# Determination of the pressure at which CS2 (rutile) attains a target refractive index at 589 nm with excitons

The question addressed was at which pressure the refractive index at 589 nm with excitons of CS2 (rutile) attains 2.251, within 0.030. It was answered by G0W0+BSE calculations performed with VASP. Prior to these calculations, the structures were relaxed with HSE06+D3. For this search, computations are limited to the settings 0, 2, 4 and 6 GPa.

A first calculation was made at 0 GPa, yielding 1.759. A value below the target was obtained in the first run, which used a setting at one end of the range. The search is therefore continued on the one remaining side, with 2 GPa. The result is 2.062.

The last two results, joined by a straight line, place the target at about 3.2 GPa. At 4 GPa, the nearest setting available, 2.243 was obtained. The target of 2.251 is thus met within the tolerance, and the search is ended after three runs.